We look for a crystal among 9 films with (100) faces with a minimum direct gap of 3.01 eV, to within 0.10 eV. Each candidate is calculated separately, using r2SCAN in the unnamed code. Earlier calculations have already provided the mean nearest-neighbour distance of these candidates. They are listed here.

| candidate | crystal structure | film | mean nearest-neighbour distance (Å) |
|---|---|---|---|
| ScZrTaO6(100) | P4_2nm | 9.6 Å | 1.96 |
| GeSn4Te5(100) | I4 | 19.7 Å | 2.91 |
| AlGa2N3(100) | Imm2 | 4.7 Å | 1.84 |
| SrO2(100) | Cmcm | 7.7 Å | 1.82 |
| Sc2O3(100) | C2/m | 16.9 Å | 2.04 |
| Pb3O4(100) | Pbam | 10.2 Å | 2.22 |
| In2BAs3(100) | Imm2 | 9.8 Å | 2.26 |
| Sr2TiO4(100) | I4/mmm | 3.9 Å | 2.05 |
| AlGaO3(100) | C2/m | 6.0 Å | 1.80 |

For films with (100) faces, earlier results suggest that the minimum direct gap is mostly smaller when the mean nearest-neighbour distance is larger. The choice of candidates follows this trend.

The first candidate is Pb3O4(100), and its minimum direct gap comes out as 1.88 eV. The result is below the target. We move to a crystal with a smaller mean nearest-neighbour distance, AlGa2N3(100) at 1.84 Å, and obtain 1.88 eV. Since the value is too low, we pick AlGaO3(100), whose mean nearest-neighbour distance is smaller at 1.80 Å. The calculation gives 4.07 eV. The result is above the target. We move to a crystal with a larger mean nearest-neighbour distance, SrO2(100) at 1.82 Å, and obtain 2.95 eV. This is the crystal the search was looking for.